**Lattice parameter a of GeSb2Se4 (I-4m2) as a function of pressure**

For GeSb2Se4 (I-4m2), the pressure is sought that gives a lattice parameter a of 5.62 Å to within 0.01 Å. Each setting is evaluated with PBE in VASP. Calculations are available only at 0, 2, 4, 6 and 8 GPa, so the question can be answered only for these settings.

For the first run, at 8 GPa, the value obtained is 5.53 Å. As the result is too low and pressure usually shortens the lattice parameters, the search moves to 6 GPa. That run gives 5.57 Å. A straight line through the last two runs reaches the target at about 3.5 GPa. The nearest available setting is 4 GPa, which gives 5.62 Å. This lies within the tolerance, and the search ends.